This study addressed the biaxial strain in the (0001) plane required for a band gap of 0.462 eV in SnSeS (P-3m1), within 0.006 eV. The band gap was calculated with LDA using GPAW. The geometries were taken from an earlier relaxation with PBE+D3(BJ). Only the settings 0, +0.5, +1 and +1.5 % were available for the calculations.

A first calculation was performed at 0 % and yielded 0.579 eV. An extreme setting was used first, and its result was too high. This left settings on one side only. Of these, +1 % was calculated next, with a result of 0.503 eV.

Drawing a straight line through the last two points gave an estimate of about +1.54 %. The nearest available setting was +1.5 %, which gave 0.461 eV. This met the target of 0.462 eV within the tolerance, completing the search after three runs.